**Which pressure gives Cs2SnI5Cl (I4mm) the lattice parameter a I wanted**

I searched for the pressure at which the lattice parameter a of Cs2SnI5Cl (I4mm) comes to 7.8958 Å, with a tolerance of 0.0400 Å, running PET-OMat-S in UPET. I can only run the calculations at 0, 1, 2 and 4 GPa, so the answer has to come from one of those settings.

I started at 1 GPa and got 8.1872 Å. So far the value is too high. We know that pressure usually shortens the lattice parameters, so the next setting I tried was 2 GPa. It gave 8.0261 Å. That moves toward the target but falls short, so I pushed on to 4 GPa. The result is 7.8138 Å. The target of 7.8958 Å lies between the results for 2 GPa and 4 GPa, which are neighbouring settings, but neither result is within the tolerance. The closer one is 4 GPa, with 7.8138 Å. A straight line between the two results reaches the target at about 3.2 GPa.